### Pressure as a route to a target lattice parameter c in AlCuRuW (Pmmm)

At which pressure does the lattice parameter c of AlCuRuW (Pmmm) reach 4.319 Å, within 0.003 Å? Calculations with r2SCAN in VASP answer this. Runs can only be done at 0, 2.5, 5 and 7.5 GPa.

Starting at 0 GPa, the calculation gives 4.355 Å. The current result is too high, and pressure usually shortens the lattice parameters. The search therefore continues with 5 GPa, which gives 4.317 Å. That lies within the tolerance around the target of 4.319 Å. The search stops here. Between the runs, the value would be exactly 4.319 Å at about 4.74 GPa, by interpolation.